# Finding the share of Al replaced by In that gives GaAlN2 (P3m1) its desired lattice parameter c

Calculations with SevenNet-0+D3(BJ), performed in SevenNet 0.13.0, are used to locate the share of Al replaced by In at which GaAlN2 (P3m1) has a lattice parameter c of 5.523 Å, within 0.020 Å. Within this study, a crystal can be computed at 0, 33.3, 66.7 and 100 % only.

The first run, at 0 %, gives 5.090 Å. The search began at the very edge of the available settings, and that first result fell short. The next step was therefore 66.7 %, and it produced 5.332 Å. Since the value is approaching the target but has not reached it, the following run is at 100 %. It returns 5.528 Å. With this result inside the tolerance, the search is complete after three runs. Interpolation suggests that the precise value of 5.523 Å lies at around 99.2 %.